To find the pressure that gives Pb2SeS (P4/mmm) a lattice parameter a of 4.194 Å within 0.004 Å, I ran PBEsol calculations in VASP. Settings other than 0, 1, 2, 3 and 4 GPa cannot be run.

The first run, at 0 GPa, gives 4.249 Å. The value so far is too high. Since pressure usually shortens the lattice parameters, the next run was 2 GPa, which gave 4.202 Å. Still short of the target in the right direction. A run at 3 GPa, further on, gives 4.182 Å. The search ends without a setting inside the tolerance. 2 GPa and 3 GPa are neighbours, and 4.194 Å falls between their results, yet both miss it. 2 GPa comes closest with 4.202 Å. Interpolating linearly between the two gives about 2.4 GPa for 4.194 Å.

Here are the runs, in the order in which they were made:

```
pressure (GPa)  a (Å)
0               4.249
2               4.202
3               4.182
```